Which of 9 crystals of space group P-6m2 that contain nickel has an elastic constant C33 of 241 GPa, give or take 7 GPa? To answer this, we calculate the elastic constant C33 of one candidate after another, using PET-OMat-S in UPET. From earlier calculations we know the volume per atom of each candidate, and these values are collected in the table that follows.

```
candidate    volume per atom (Å³)
Ni2CuRu                     11.95
ZrCo6NiGe5                  13.04
FeNiTeSe                    17.56
NiPtRu2                     13.62
Al6NiRu                     15.06
In2NiSnO6                   13.05
La2Zn2CoNi7                 14.84
La2AlGaNi8                  14.95
Al2Ni7Ge2                   12.34
```

The choice of candidates is guided by earlier results for crystals of space group P-6m2 that contain nickel, in which a larger volume per atom mostly comes with a lower elastic constant C33.

We start with FeNiTeSe, whose elastic constant C33 comes out as 101 GPa. Because the value is below the target, we look for a smaller volume per atom and take La2AlGaNi8 (14.95 Å³). Its result is 249 GPa. A straight line through the last two results puts the target at a volume per atom of about 15.09 Å³. Of the candidates left, Al6NiRu is closest, at 15.06 Å³. It gives 247 GPa. This crystal is therefore the one we were looking for, and the search ends here.